Finding the biaxial strain in the (111) plane for a target volume per atom in Ir (fcc)

This search concerns Ir (fcc) and its volume per atom. The target is 13.83 Å³, with a tolerance of 0.02 Å³. The setting to vary is the biaxial strain in the (111) plane, and the runs use LDA in VASP 6.6.1. Runs can be carried out at -0.75, 0, +0.75 and +1.5 % and at no other settings.

The first setting tried is 0 %. The calculation gives 13.98 Å³.

The current value is too high. From physics, stretching a crystal usually gives it more volume. The search therefore moves to -0.75 %. This run gives 13.83 Å³.

With 13.83 Å³ at -0.75 %, the target is met. The search took two runs.